Goal: find the biaxial strain in the (010) plane at which Na2H3CO4F (P2_1/m) has a band gap of 5.457 eV (±0.005 eV). All runs used vdW-DF-cx in VASP. All structures had been relaxed with r2SCAN before these runs. Runs are only available at -2, -1, 0, +1 and +2 %.

A first run at +2 % gives 5.343 eV. The value from the first run, at the edge of the available settings, is too low. That leaves one direction only, and 0 % gives 5.448 eV. Correct direction, too small a step. Next run at -1 %: 5.474 eV. So the search ends without a match. Between neighbouring settings -1 % and 0 % the result passes 5.457 eV, but neither is close enough. Best is 0 %, giving 5.448 eV. Interpolating linearly, 5.457 eV would be reached at about -0.3 %.